Which of 11 crystals of the Cu3Au type has a Young's modulus of 82 GPa, within 10 GPa? To answer this, the Young's modulus is calculated for one candidate at a time with r2SCAN+rVV10 in VASP. Each candidate's volume per atom, from earlier calculations, appears in the table below.

```
candidate  volume per atom (Å³)
HfRh3                    14.890
HfAg3                    18.290
MnPt3                    14.852
GaNi3                    11.000
TiNi3                    11.333
Ru3Mo                    13.983
ScIn3                    22.435
TaRu3                    14.486
ScPd3                    15.596
InPt3                    16.092
HfIr3                    15.234
```

Previous results show a trend within crystals of the Cu3Au type: a larger volume per atom mostly goes with a lower Young's modulus. The search uses this to choose.

1. For the first candidate, HfRh3, the Young's modulus comes out as 336 GPa.
2. The value is above the target. Moving to a larger volume per atom, the search turns to ScIn3 (22.435 Å³), which gives 73 GPa.

This crystal is therefore the one sought, and the search ends.